## Share of In replaced by Al required for a target lattice parameter a in InSe (R3m)

Calculations with rev-vdW-DF2 in Quantum ESPRESSO 7.5 determine the share of In replaced by Al at which the lattice parameter a of InSe (R3m) comes to 6.490 Å, within 0.030 Å. Runs are available only at 0, 25, 50, 75 and 100 %.

The first run, at 50 %, gives 6.749 Å.

With the result too high and only one run so far, a second is made at 75 %: 6.627 Å.

Since the target was not yet reached, the search goes further to 100 %, which gives 6.507 Å.

The value is close enough to the target, so no further run is needed. The search took three runs.